The target is a band gap of 4.360 eV, with a tolerance of 0.080 eV. We compute candidates from 8 crystals of space group P1 one after the other, using r2SCAN+D3(BJ) in VASP 6.6.1. The structures come from a prior relaxation with PBEsol.

The following table gives the known mean atomic mass of each candidate:

| candidate | mean atomic mass (u) |
|---|---|
| MgHgSi2S5O | 45.7 |
| SnSeS | 76.6 |
| GeSeS | 61.2 |
| Al3GaIn4As4P4 | 64.6 |
| Al4In6SbAs8P | 77.4 |
| SiSeS | 46.4 |
| SiGeN2O | 28.9 |
| AlGa3In4As4P4 | 69.9 |

Among crystals of space group P1, a higher mean atomic mass has mostly gone together with a smaller band gap in earlier results, and the search makes use of this.

1. We begin with Al3GaIn4As4P4 and find 1.484 eV.
2. The result lies below the target. We move to a lower mean atomic mass and choose MgHgSi2S5O (45.7 u), which yields 1.138 eV.
3. The rule of thumb fails for MgHgSi2S5O, so more than the mean atomic mass matters here. We go on with the search. To raise the result, we pick SiGeN2O, whose mean atomic mass is lower at 28.9 u. The calculation gives 4.312 eV.

This crystal matches the target of 4.360 eV, and the search stops after three runs.